For TlI (CsCl type), the band gap depends on the isotropic strain. This search finds the isotropic strain that gives a band gap of 2.28 eV, within 0.03 eV. The calculations are done with r2SCAN in the unnamed code. Calculations are restricted to the settings -3.75, 0, +1.21 and +2.16 %.

Run one uses 0 %. It yields 2.08 eV. The value is too low. One run is not enough to know which way to go. A second run at +1.21 % provides this. It gives 2.19 eV. The last two results define a straight line. This line meets the target at about +2.20 %. The next run uses the nearest setting, +2.16 %, and gives 2.27 eV. This value lies within the tolerance. The search is complete after three runs.

The table below lists all runs described above, in the order in which they were made.

| strain (%) | band gap (eV) |
|---|---|
| 0 | 2.08 |
| 1.21 | 2.19 |
| 2.16 | 2.27 |